## Searching among crystals of the Cu3Au type for a target transverse speed of sound

The question here is which of 12 crystals of the Cu3Au type has a transverse speed of sound of 1.940 km/s, within 0.060 km/s. The transverse speed of sound is calculated for one candidate at a time with WC in SIESTA.

Listed below is the mean atomic mass of each candidate, which is already known.

| candidate | mean atomic mass (u) |
|---|---|
| CuAg3 | 96.8 |
| Ag3Au | 130.1 |
| Ni3Pd | 70.6 |
| InPt3 | 175.0 |
| BaIn3 | 120.4 |
| Pt3Ru | 171.6 |
| Fe3Au | 91.1 |
| TiZn3 | 61.0 |
| Pd3Pt | 128.6 |
| NbZn3 | 72.3 |
| VZn3 | 61.8 |
| MnZn3 | 62.8 |

Earlier results for crystals of the Cu3Au type show that those with a higher mean atomic mass mostly have a lower transverse speed of sound. This guides the choice among the candidates.

A first calculation for Pd3Pt yields 2.015 km/s.

To bring the value down, the next candidate is Pt3Ru, whose mean atomic mass is higher at 171.6 u. The result is 2.472 km/s.

The result for Pt3Ru moved away from the target, against the rule of thumb, so mean atomic mass is not all that counts. The search continues. With the value too high, InPt3 follows, having a higher mean atomic mass of 175.0 u. It gives 1.981 km/s.

Since the result is close enough to the target of 1.940 km/s, this is the crystal sought, found after three runs.